We searched for the biaxial strain in the (010) plane that brought the density of Si3Ge2SnC2 (Pm) to 4.752 g/cm³, within 0.010 g/cm³, using r2SCAN calculations performed with GPAW 26.7.0. The grid of settings comprised -1.6, -0.8, 0, +0.8 and +1.6 % only.

At 0 %, the initial calculation yielded 4.637 g/cm³.

The result was too low. It is known that stretching a crystal usually lowers its density. The search therefore moved to -1.6 %, and this run gave 4.752 g/cm³. With this result inside the tolerance, the search ended.